We searched among 10 crystals that contain gallium for one with a shear modulus of 30 GPa, within 4 GPa, calculating the shear modulus of one candidate at a time with PBEsol in the unnamed plane-wave code. Before the search, we gathered the mean nearest-neighbour distance of each candidate from earlier calculations:

\begin{tabular}{lr}
\hline
candidate & mean nearest-neighbour distance (Å) \\
\hline
Al3Ga2InP6 (P31m) & 2.37 \\
Al4GaCo5 (P4/mmm) & 2.45 \\
Sc3GaN4 (R-3m) & 2.20 \\
Al2Ga3InAs6 (C222) & 2.47 \\
AlGaCu2Te4 (I-4) & 2.57 \\
Al4GaSb5 (I-4) & 2.66 \\
AlGa2AsP2 (P3m1) & 2.37 \\
Ga3SbAs2 (P3m1) & 2.48 \\
Ga2O3 (C2/m) & 1.87 \\
Li2GaInS4 (I-4) & 2.34 \\
\hline
\end{tabular}

Earlier data on crystals that contain gallium showed a larger mean nearest-neighbour distance mostly paired with a lower shear modulus. The next candidate was chosen with this in mind. For the first candidate, Al3Ga2InP6, the calculation gave 44 GPa. Since the last result was too high, a candidate with a larger mean nearest-neighbour distance was taken. For Al4GaCo5 (2.45 Å), 115 GPa was obtained. The calculation for Al4GaCo5 moved the result away from the target. The rule of thumb had not held here, so mean nearest-neighbour distance could not be the whole story, and we went on. Being too high, the result led to the choice of Al4GaSb5, a crystal with a larger mean nearest-neighbour distance of 2.66 Å, which yielded 29 GPa. This crystal met the target within the tolerance, and the search ended after three runs.